The task is to find the biaxial strain in the (0001) plane at which Ta4Nb3C7 (R3m) has an in-plane stress of -13.5 GPa, within 1.0 GPa, using PBEsol calculations in VASP 6.6.1. Here the choice is restricted: a run can be set up at -2, -1, +1 and +2 %, but nowhere else.

The search opens at -1 %, with a result of -6.6 GPa.

The result so far is too high, and physics points the way: more stretching needs more tensile stress. Moving accordingly to -2 % gives -13.7 GPa.

That meets the target within the tolerance, so no further runs are needed.